Exercise: at which biaxial strain in the (001) plane does the volume per atom of CaS (rock salt) reach 22.918 Å³, within 0.060 Å³? We answer this with calculations using optB88-vdW in VASP 6.6.1. Calculations are available only at -1.5, -0.75, 0, +0.75 and +1.5 %.

The first setting is -0.75 %. The value there is 22.638 Å³. The value so far is too low. We know that stretching a crystal usually gives it more volume. So the next setting is +0.75 %, on the side this points to. It gives 23.213 Å³.

Fit a straight line to the last two points. The target falls at about -0.02 %. So the next run is at 0 %. It gives 22.924 Å³. This value is close enough to the target of 22.918 Å³. The search stops here.